Biaxial strain in the (010) plane as a handle on the maximum atomic spin moment of NbVO4 (Cmmm)

For NbVO4 (Cmmm), the task is to tune the biaxial strain in the (010) plane until the maximum atomic spin moment is 1.287 μB to within 0.005 μB. The calculations were done with PBEsol in Quantum ESPRESSO. We can only run at 0, +1, +2 and +3 %, which means the closest match among those is the best we can report.

Starting at 0 %, the result is 1.189 μB. Since the first run used an extreme setting and its value was too low, the search can only move one way from there. The next run, with +1 %, gave 1.228 μB. The value moved towards the target without reaching it, so +2 %, further along, is next. It comes out at 1.259 μB. A straight-line fit to the last two runs points to about +2.9 %. The nearest setting is +3 %, with a result of 1.286 μB. Good enough, as it's inside the tolerance, and the search ends there.